## Search over pressure for a set lattice parameter a of HfAl2SnO6 (P4/mmm)

Goal for HfAl2SnO6 (P4/mmm): find the pressure that gives a lattice parameter a of 3.664 Å, to within 0.002 Å. Runs are done in UPET at the PET-OMAD-S level. Runs can be done only at 0, 2, 4 and 6 GPa.

Beginning with 2 GPa, the value comes out at 3.658 Å.

So far the value is too low. Known from physics: pressure usually shortens the lattice parameters. Next run uses 0 GPa and gives 3.669 Å.

Between 0 GPa and 2 GPa the result passes 3.664 Å, yet both miss the tolerance. There is no setting in between. Best available: 0 GPa, giving 3.669 Å. By a straight line between the two, the target would be reached at roughly 0.9 GPa.